### Selecting a crystal by product of resistivity and mean free path from among crystals that contain niobium

Which of the 14 crystals that contain niobium has a product of resistivity and mean free path of 6.7 ×10⁻¹⁶ Ω m², to within 0.4 ×10⁻¹⁶ Ω m²? The product of resistivity and mean free path is calculated for one candidate at a time with PBEsol in VASP 6.6.1.

Each candidate's Fermi velocity has already been calculated. The values are summarised in the table below.

\begin{tabular}{lrr}
\hline
candidate & structure & mean Fermi velocity (×10⁵ m/s) \\
\hline
TiNb3 & P4/mmm & 3.883 \\
NbGe3 & I4/mmm & 4.861 \\
NbAlCoCu & P4mm & 3.615 \\
NbVCO & P3m1 & 3.042 \\
NbRh & P4/mmm & 6.161 \\
NbGaN2 & P3m1 & 3.804 \\
ZrNbSi2 & R-3m & 3.840 \\
TaNbW2 & P4mm & 7.230 \\
NbMo & P2\_1/m & 6.561 \\
TiNbAsC & R3m & 2.977 \\
NbW2 & CdI2 type & 8.202 \\
NbRh3 & Cu3Au type & 5.360 \\
Nb2Ru & I4/mmm & 4.103 \\
NbPd2 & Immm & 5.613 \\
\hline
\end{tabular}

For crystals that contain niobium, earlier calculations indicate that a smaller product of resistivity and mean free path mostly accompanies a higher Fermi velocity. The candidates are ranked accordingly.

For the first candidate, NbAlCoCu, the result is 11.4 ×10⁻¹⁶ Ω m².

As the value exceeds the target, a crystal with a higher Fermi velocity is chosen next. This is NbRh3, at 5.360 ×10⁵ m/s, and the result is 9.2 ×10⁻¹⁶ Ω m².

Drawing a straight line through the two most recent results points to a Fermi velocity near 7.343 ×10⁵ m/s. We therefore try TaNbW2 (7.230 ×10⁵ m/s) and obtain 7.0 ×10⁻¹⁶ Ω m².

With this result inside the tolerance, the crystal sought has been found.